Runs in VASP with PBE are used to find the strain along [0001] under uniaxial stress at which the density of BaAlGeH (P3m1) comes to 4.536 g/cm³, to within 0.005 g/cm³. Calculations are limited to -1.6, -0.8, 0, +0.8 and +1.6 %.

First run at 0 %: the result is 4.561 g/cm³. +1.6 % is tried next because the value so far is too high and stretching a crystal usually lowers its density. The result is 4.510 g/cm³.

A straight line through the two latest points meets the target at roughly +0.78 %. Next is +0.8 %, the nearest available, giving 4.536 g/cm³. The result is within the tolerance. The search is complete after three runs.

For reference, the runs above in the order they were made.

| strain (%) | density (g/cm³) |
|---|---|
| 0 | 4.561 |
| 1.6 | 4.510 |
| 0.8 | 4.536 |